Finding the right strain along [001] under uniaxial stress for a chosen maximum atomic spin moment in SrFeCO2 (P4/mmm)

At which strain along [001] under uniaxial stress does the maximum atomic spin moment of SrFeCO2 (P4/mmm) reach 2.01 μB, within 0.01 μB? Calculations with PBEsol in GPAW 26.7.0 can answer this. Runs were possible at a fixed set of settings only. These were -4.5, -3, -1.5 and 0 %.

At −4.5 %, the calculation gives 1.75 μB.
With −1.5 %, the value is 1.93 μB. This setting comes next because the first run, at one end of the range, gave a value that was too low. Only one side was left to try.
Draw a straight line through the last two points. It reaches the target near −0.2 %. At 0 %, the nearest option, the result is 2.01 μB.
The target is reached, and the search ends after three runs.